A series of MACE-MPA-0 calculations with MACE 0.3.16 was used to identify the biaxial strain in the (001) plane at which the mean nearest-neighbour distance of Nb2AsP (Pc) comes to 2.514 Å, within 0.003 Å. Calculations are available only at the following settings: -3, -1.5, 0, +1.5 and +3 %.

The search started at 0 % with a result of 2.531 Å. Because stretching a crystal usually moves its atoms apart, a value that is too high indicates on which side the target lies. The next run was therefore made at −1.5 % and yielded 2.513 Å. The result is within the tolerance, so no further runs were required.